Films that contain silicon with a chosen ionisation energy

This entry searches 9 films that contain silicon for one with an ionisation energy of 5.728 eV, within 0.200 eV. Each candidate is calculated in turn with PBE in VASP. All calculations start from structures that had already been relaxed with PBEsol.

The table below lists the band gap of each candidate, taken from earlier calculations.

\begin{tabular}{lrrr}
\hline
candidate & crystal structure & film & band gap (eV) \\
\hline
HfSiO4(110) & I4\_1/amd & 4.7 Å & 4.036 \\
BaAlSiH(11-20) & P3m1 & 10.8 Å & 0.499 \\
SrSiN2(010) & P2\_1/c & 3.6 Å & 1.486 \\
Si3Ge2(100) & C2/m & 9.8 Å, H-capped & 1.020 \\
Si3Sn(010) & Fmm2 & 4.8 Å, H-capped & 1.059 \\
Si2CN4(010) & P2\_1/m & 6.9 Å & 0.912 \\
Si5Sn(100) & I-4m2 & 7.9 Å, H-capped & 0.838 \\
SiO2(001) & rutile & 5.4 Å & 4.310 \\
Si3N4(0001) & P6\_3/m & 5.8 Å & 2.320 \\
\hline
\end{tabular}

Among films that contain silicon, a larger band gap has mostly gone with a higher ionisation energy in earlier results. That is a useful guide for picking the next candidate.

A first calculation for HfSiO4(110) yields an ionisation energy of 7.831 eV. To bring the value down, a crystal with a smaller band gap is needed. Si3N4(0001), with a band gap of 2.320 eV, gives 6.168 eV. The last two results, joined by a straight line, suggest a band gap of about 1.866 eV. Next is therefore SrSiN2(010), at 1.486 eV, the nearest remaining candidate, giving 3.188 eV. After three runs, the search ends without a match. The results so far and the rule that guided the search point to a band gap between 1.486 eV and 2.320 eV, but none of the untried candidates falls in that range. The closest result was that of Si3N4(0001), at 6.168 eV.